I want the pressure that brings the lattice parameter a of V2FeAu (P4/mmm) to 3.1055 Å, within 0.0040 Å, and I find it through PET-OMat-S calculations in UPET 0.3.1. Only the following settings can be used for a run: 0, 4, 8, 12 and 16 GPa.

The first run, at 0 GPa, gives 3.1704 Å. So far the result has been too high. Pressure usually shortens the lattice parameters, which is why I chose 4 GPa for the next run. The result was 3.1456 Å. The straight line through the last two results crosses the target at about 10.5 GPa. At the nearest setting, 12 GPa, I get 3.1065 Å. The search is complete after three runs, as the result falls within the tolerance.